Matching a chosen effective hole mass within crystals of two elements

Runs with r2SCAN+D3(BJ) in VASP 6.6.1 are made on 9 crystals of two elements, one candidate at a time, to find one with an effective hole mass of 0.31 mₑ to within 0.05 mₑ.

Values of band gap already calculated for the candidates:

| candidate | structure | band gap (eV) |
|---|---|---|
| GeP | C2/m | 0.7 |
| CO2 | Pnma | 7.3 |
| CS2 | Pnma | 3.1 |
| SnSe2 | Ibam | 1.6 |
| ZrS2 | P6_3mc | 1.3 |
| MgO | rock salt | 5.9 |
| InSe | R3m | 0.8 |
| HfSe2 | CdI2 type | 0.8 |
| AlTe | C2/m | 1.8 |

Previous results suggest that, for crystals of two elements, the effective hole mass is mostly larger where the band gap is larger. Candidates are picked with this in mind.

We begin with CO2. Its effective hole mass is calculated as 3.58 mₑ. Too high. Moving to a smaller band gap, we try GeP (0.7 eV), which gives 0.34 mₑ. That matches the target of 0.31 mₑ. Search closed after two runs.